Among 11 crystals that contain indium, we look for one with a Debye temperature of 637.0 K within 20.0 K. The Debye temperature is calculated for one candidate at a time with MACE-MPA-0 in MACE.

The candidates and their known mean atomic masses are listed below.

| candidate | mean atomic mass (u) |
|---|---|
| ScInN2 (C2/m) | 47 |
| Al2In2BiP3 (Pm) | 73 |
| InN (rock salt) | 64 |
| MgIn3 (Cu3Au type) | 92 |
| Al2GaInO6 (P-3m1) | 33 |
| CaIn2C2 (P2/m) | 59 |
| InAlSb2 (P3m1) | 96 |
| LaInRh2Sn (I4mm) | 116 |
| GaIn2Te3 (C2/m) | 114 |
| InBPN (P3m1) | 43 |
| In6Sb2As2PN (P1) | 94 |

We rely on a trend found in earlier results for crystals that contain indium. A higher mean atomic mass there mostly comes with a lower Debye temperature. This trend informs which candidate to try. For GaIn2Te3, the first candidate, the Debye temperature is 175.6 K. The value lies below the target. The next choice is Al2GaInO6, with a lower mean atomic mass of 33 u. It gives 623.7 K. This crystal is the one that was sought. Its value matches the target of 637.0 K within the tolerance.